We want the strain along [001] under uniaxial stress at which the minimum optical phonon frequency of SiGeO4 (Cmmm) reaches 192.1 cm⁻¹, within 0.7 cm⁻¹, and we find it with PBE calculations in Quantum ESPRESSO 7.5. Here the calculations cover -1.5, 0, +1.5 and +3 % and no other settings.

At 0 %, our first calculation gives 182.8 cm⁻¹.

We need a higher value but can't tell the direction from one run, so we check +1.5 %. It gives 187.6 cm⁻¹.

A straight line through the last two runs hits the target at about +2.9 %. The nearest setting we can use is +3 %, and it gives 192.5 cm⁻¹.

We now hit 192.1 cm⁻¹ within the tolerance, which finishes the search after three runs.

Let's put every run in one table, in the order we made them.

```
strain (%)  min. optical phonon at Γ (cm⁻¹)
0                                     182.8
1.5                                   187.6
3                                     192.5
```